A density of states near the Fermi level of 0.65 states/eV per atom, within 0.01 states/eV per atom, is sought among 9 crystals that contain silver. Candidates are calculated one after another with RPBE in GPAW. The calculations used structures relaxed beforehand with PBEsol.

The mean atomic mass is already available for each candidate. It is shown in the table.

| candidate | structure | mean atomic mass (u) |
|---|---|---|
| Cs2MnAgF6 | Fm-3m | 54.26 |
| Al2NiCu4Ag | R3m | 59.34 |
| CuAgPdBi | P3m1 | 121.70 |
| InCuAgPd | P3m1 | 98.16 |
| Li3Ag3AsP | P3m1 | 56.29 |
| Ag2F | CdI2 type | 78.25 |
| InAgTeO | P3m1 | 91.57 |
| AgIrW2 | Pmm2 | 166.94 |
| Ag2H | CdI2 type | 72.25 |

In crystals that contain silver, the mean atomic mass and the density of states near the Fermi level mostly rise together, as earlier results show. Those with a higher mean atomic mass thus tend to have a higher density of states near the Fermi level. This guided the search.

InAgTeO is calculated first. Its density of states near the Fermi level comes out as 0.44 states/eV per atom.

This lies below the target. A higher mean atomic mass is needed. CuAgPdBi has 121.70 u and gives 0.38 states/eV per atom.

The result for CuAgPdBi goes against the rule of thumb. It lies further from the target. Factors other than the mean atomic mass matter as well. The search goes on. Since the value is too low, AgIrW2 follows, its mean atomic mass being higher at 166.94 u. It yields 0.65 states/eV per atom.

This is the crystal that was looked for. No further crystals were checked.